**Ti4Al2CN (P-3m1): finding the biaxial strain in the (10-10) plane that gives a chosen mean nearest-neighbour distance**

This section determines the biaxial strain in the (10-10) plane at which Ti4Al2CN (P-3m1) attains a mean nearest-neighbour distance of 2.21 Å, with a tolerance of 0.01 Å. All runs use PBEsol in VASP. Only the settings -3.6, -2.4, -1.2 and 0 % can be computed.

We begin at 0 %. The result is 2.26 Å. At this stage the value is too high. Because stretching a crystal usually moves its atoms apart, the search moves to -1.2 %. The result is 2.25 Å. The value moved toward the target without reaching it. We therefore go on to -3.6 %, which yields 2.21 Å. The result falls within the tolerance around the target. The search is complete after three runs.